At which biaxial strain in the (110) plane does the mean nearest-neighbour distance of Ga2SbAs (P-4m2) equal 2.553 Å, within 0.002 Å? PBE calculations in GPAW 26.7.0 are used to answer this. Runs are available at -1.6, -0.8, 0, +0.8 and +1.6 % and at no intermediate or further settings.

The first run, at 0 %, gives 2.569 Å. Because stretching a crystal usually moves its atoms apart, a value that is too high indicates which side to search. The next setting was -1.6 %, and the result was 2.554 Å. This is within the tolerance, so the search ends after two runs.